Tuning the volume per atom of AlIn2SbP2 (Imm2) by biaxial strain in the (100) plane

For AlIn2SbP2 (Imm2), the biaxial strain in the (100) plane is sought that gives a volume per atom of 26.75 Å³ to within 0.05 Å³. Each setting is evaluated with PET-OMAD-S in UPET 0.3.1. Because the runs were restricted to -0.75, 0, +0.75 and +1.5 %, intermediate settings are not considered here.

For the first run, at 0 %, the value obtained is 26.39 Å³. As the result is too low and stretching a crystal usually gives it more volume, the search moves to +0.75 %. That run gives 26.64 Å³. The direction of the last step was correct, but the target was not reached. Continuing to +1.5 % gives 26.88 Å³. The target 26.75 Å³ falls between the results for +0.75 % and +1.5 %, which are adjacent settings. Both miss the tolerance. Closest: +0.75 %, at 26.64 Å³. A straight line between the two results crosses the target near +1.09 %.